### Candidate search by Debye temperature across crystals of two elements

This memo reports a search among 12 crystals of two elements for one with a Debye temperature of 464.35 K, to within 20.00 K. Candidates are calculated one after another with PET-OMat-S using UPET.

Known values of mean atomic mass for all candidates are given in the following table.

```
candidate     structure  mean atomic mass (u)
Al3Mo5           I4/mcm                 70.09
MnNi2            I4/mmm                 57.44
NbC         zinc blende                 52.46
K4Bi3              Cmcm                111.90
Fe3Co              Immm                 56.62
Ni2Cu5             C2/m                 62.16
Li2S       antifluorite                 15.31
AlAs           wurtzite                 50.95
NbMo          CsCl type                 94.43
TiAl3        Cu3Au type                 32.20
FeRu             P4/mmm                 78.46
Pt3Pb        Cu3Au type                198.11
```

Among crystals of two elements, a higher mean atomic mass has mostly gone with a lower Debye temperature in earlier results, and the search uses this as a guide.

Pt3Pb was calculated first and gives 189.97 K. Next, K4Bi3, picked for its lower mean atomic mass of 111.90 u because the last value was too low. It returns 124.10 K. Against expectation, K4Bi3 lands further from the target. Mean atomic mass alone does not decide the outcome, and the search goes on. With the result too low, the search moves to Li2S, whose mean atomic mass is 15.31 u, a lower value. It yields 586.97 K. From the last two results, a linear estimate calls for a mean atomic mass of roughly 40.90 u. Next is TiAl3, with 32.20 u, returning 573.68 K. Too high. Moving to a higher mean atomic mass, the next candidate is Al3Mo5 (70.09 u), which gives 466.71 K. Since this crystal fits, the search stops after five runs.